# Which of the crystals of three elements has the wanted minimum direct gap

Which of 10 crystals of three elements has a minimum direct gap of 1.48 eV, within 0.10 eV? Candidates are calculated one by one with PBE in VASP 6.6.1. Geometries were taken from PBEsol relaxations done before these calculations. Already at hand is the mean atomic mass of every candidate:

| candidate | structure | mean atomic mass (u) |
|---|---|---|
| YPtSb | half-Heusler | 135 |
| GaInO3 | R3c | 47 |
| TaAlO4 | Pbcn | 45 |
| TiSiO4 | P2_1 | 23 |
| Ca2In2O5 | Pmm2 | 43 |
| ScInN2 | P4/mmm | 47 |
| Pb5Te4Se | I4/mmm | 163 |
| LaBO3 | Pnma | 40 |
| MgV2O6 | C2/m | 25 |
| HfSiC2 | Cm | 58 |

The choice rests on earlier results for crystals of three elements. There, the minimum direct gap is mostly smaller where the mean atomic mass is higher. First up: TiSiO4. Result: 4.13 eV. Too high. A crystal with a higher mean atomic mass comes next: YPtSb, at 135 u. It gives 0.39 eV. Too low. A crystal with a lower mean atomic mass comes next: HfSiC2, at 58 u. It gives 0.92 eV. To bring the value up, the next candidate has a lower mean atomic mass: Ca2In2O5 (43 u). It returns 1.45 eV. With this result, the crystal sought is identified.